# Search for the biaxial strain in the (001) plane that gives TaW6 (I4/mmm) a target strain normal to the plane

At which biaxial strain in the (001) plane does TaW6 (I4/mmm) have a strain normal to the plane of 1.196 %? A deviation of up to 0.100 % is accepted. The search uses PBE calculations run in VASP. Runs are possible only at the following settings: -1.5, -0.75, +0.75 and +1.5 %.

A first run at +1.5 % gives -1.105 %. Status: the value is too low. Known relation: a crystal that is stretched in a plane usually gets thinner across it. Next setting: -0.75 %. Result: 0.602 %. The last two results define a straight line. It meets the target near -1.53 %. The next run is at -1.5 %, the nearest available setting, and gives 1.252 %. This lies within the tolerance. The search ends after three runs.